## Target strain normal to the plane for HfS2 (CdI2 type): a scan over biaxial strain in the (0001) plane

The aim is to find the biaxial strain in the (0001) plane at which the strain normal to the plane of HfS2 (CdI2 type) reaches -1.191 %, within 0.100 %. Calculations with LDA in Quantum ESPRESSO answer this. Only the settings -3, -1.5, +1.5 and +3 % were available for the runs.

Run one is at +1.5 %, with a result of -0.541 %. The result so far is too high. It is known that a crystal that is stretched in a plane usually gets thinner across it. The next run therefore uses +3 %. It gives -1.137 %. The tolerance is met, and the search stops after two runs.